For YAlO3 (R-3c), the biaxial strain in the (0001) plane giving a minimum direct gap of 5.110 eV within 0.009 eV is sought through PBE calculations in ABINIT 10.8.3. Geometry relaxation had been carried out with PBEsol before these calculations. Runs are available at -0.5, 0, +0.5 and +1 % and at no intermediate values.

The first run, at 0 %, gives 5.159 eV. This is too high, and one run does not indicate the direction, so a second run at -0.5 % follows. It gives 5.203 eV. From a straight line through the two latest results, the target lies near +0.56 %. We use +0.5 %, the closest setting, and obtain 5.105 eV. This lies within the tolerance of the target, so the search ends after three runs.

The complete sequence of calculations is summarized in the following table, in order of execution.

```
strain (%)  minimum direct gap (eV)
0                             5.159
-0.5                          5.203
0.5                           5.105
```